This search seeks the biaxial strain in the (111) plane at which the volume per atom of ZrNi5 (F-43m) equals 12.83 Å³ within 0.02 Å³, computed with SevenNet-l3i5 in SevenNet 0.13.0. The accessible settings are restricted to -1.2, 0, +1.2 and +2.4 %.

We begin at 0 % and obtain 12.52 Å³.

The current value is too low, and stretching a crystal usually gives it more volume. The search therefore moves to +2.4 %, with 12.84 Å³. The target is reached at +2.4 %, with 12.84 Å³.